This entry tracks the search for the strain along [0001] under uniaxial stress that brings the elastic constant C44 of BeO (wurtzite) to 151.98 GPa, within 0.80 GPa, using PBEsol calculations in Quantum ESPRESSO 7.5. The available runs cover -3.6, -2.4, -1.2 and 0 %, and nothing in between or beyond.

The first run, at 0 %, gives 137.04 GPa. At the end of the range, the first run gave a value that is too low. That leaves settings on one side only. Next is −2.4 %, which gives 146.98 GPa. From the last two runs, a linear estimate gives roughly −3.6 %. The next run is at −3.6 %, the nearest available, and gives 152.07 GPa. That is within the tolerance, so the search stops here.